The biaxial strain in the (001) plane giving LiDyPd4 (F-43m) a volume per atom of 17.789 Å³ (within 0.020 Å³) is sought. Each run uses PET-OMat-S in UPET. Runs are available only at -2.25, -1.5, -0.75 and 0 %.

Start at 0 %. Result: 17.874 Å³. Value so far is too high. Since stretching a crystal usually gives it more volume, the next setting is -1.5 %, which gives 17.672 Å³. A line through the last two results gives about -0.63 %. Nearest setting is -0.75 %, result 17.776 Å³. That meets the tolerance. No further runs needed.